The task is to find, among 10 crystals that contain lithium, one with a band gap within 0.1 eV of 3.2 eV. Each candidate requires a separate optB86b-vdW calculation in VASP 6.6.1. Crystal structures were relaxed beforehand with r2SCAN.

For every candidate the mean atomic mass is available in advance:

| candidate | mean atomic mass (u) |
|---|---|
| LiIn3 (P6_3/mmc) | 87.85 |
| Sr2LiReO6 (Fm-3m) | 46.44 |
| NaLiSe2 (P6_3/mmc) | 46.97 |
| LiGa2Ir (Heusler) | 84.65 |
| LiZn3 (P6_3/mmc) | 50.77 |
| LiSbO3 (R-3) | 35.34 |
| LiAuSn2 (P-3m1) | 110.33 |
| LiBi (P4/mmm) | 107.96 |
| LiAsO3 (R-3) | 25.97 |
| LiBiO3 (R-3) | 52.78 |

Earlier results for crystals that contain lithium show that those with a higher mean atomic mass mostly have a smaller band gap. This guides the choice of the next candidate.

1. Starting with LiIn3, the calculated band gap is 0.0 eV.
2. Since the value lies below the target, LiAsO3 is chosen for its lower mean atomic mass of 25.97 u. It yields 4.0 eV.
3. From a straight line through the two latest results, the mean atomic mass sought is about 38.35 u, so LiSbO3, whose mean atomic mass of 35.34 u is nearest among those remaining, is calculated next. It gives 3.1 eV.

With this result the crystal matches the target of 3.2 eV within the tolerance, and the search stops.